Here we search for the biaxial strain in the (0001) plane that gives SiC (P-6m2) a density of 2.27 g/cm³, to within 0.01 g/cm³. The calculations are done with rev-vdW-DF2, using VASP. We cannot choose any setting we like here. The only ones we can run are 0, +1.2, +2.4 and +3.6 %.

As a starting point we choose 0 %, and the calculation gives 2.41 g/cm³.

Let us use what we know from physics. The current value is too high, and stretching a crystal usually lowers its density. That points us toward +1.2 %, and the calculation gives 2.36 g/cm³.

A linear estimate from the last two runs puts the target at about +3.4 %. The nearest setting we can use is +3.6 %, which gives 2.27 g/cm³.

Because this is within the tolerance, the search is finished after three runs.

The following table gathers the runs we have just walked through, from first to last.

```
strain (%)  density (g/cm³)
0                      2.41
1.2                    2.36
3.6                    2.27
```